## Tuning the band gap of Cd4Te3Se (Cm) by thickness of a film with (010) faces

Target: a band gap of 2.34 eV for Cd4Te3Se (Cm), within 0.05 eV. Variable: thickness of a film with (010) faces. Method: PBEsol in GPAW. A relaxation with PBE preceded these calculations. The set of possible settings is fixed. It consists of 4.6, 6.9, 9.2 and 11.5 Å.

At 6.9 Å, the first run gives 1.70 eV. This is too low. One run does not show the direction. A second run at 4.6 Å gives 2.34 eV. The target was 2.34 eV. This result is within the tolerance, so the search ends.